## Searching crystals of space group Pm that contain phosphorus for a wanted value of minimum optical phonon frequency

Using PET-OMat-S in UPET 0.3.1, we calculated the minimum optical phonon frequency of one candidate at a time, looking among 13 crystals of space group Pm that contain phosphorus for a value of 39.5 cm⁻¹ within 4.0 cm⁻¹. The table below lists the bulk modulus of each candidate, taken from earlier calculations.

```
candidate   bulk modulus (GPa)
Mn3WAs2P2               124.99
Al3BP2N2                134.30
Cr3Ru3P2                219.36
Ga6Sb3As2P               51.61
In3BP4                   67.27
Al2Ga4P3N3              102.83
Al2AsP                   73.88
B4Sb2AsP                116.40
Al2Ga2PN3               134.06
FeMoPbP                  89.53
GaIn5P6                  60.63
AlGa5As5P                63.52
FeNiP                   199.56
```

For crystals of space group Pm that contain phosphorus, earlier results indicated that a higher bulk modulus mostly went with a higher minimum optical phonon frequency. We used this to choose among the candidates. A first run was made for FeNiP, giving 93.7 cm⁻¹. The last value exceeded the target, so Mn3WAs2P2, with its lower bulk modulus of 124.99 GPa, was calculated next, giving 127.5 cm⁻¹. Contrary to the rule of thumb, the value for Mn3WAs2P2 lay further from the target, which showed that bulk modulus alone did not decide the outcome. We continued. Being too high, the result led to the choice of Ga6Sb3As2P, a crystal with a lower bulk modulus of 51.61 GPa, which yielded 40.8 cm⁻¹. The result was within the tolerance of the target, which identified this crystal as the one sought.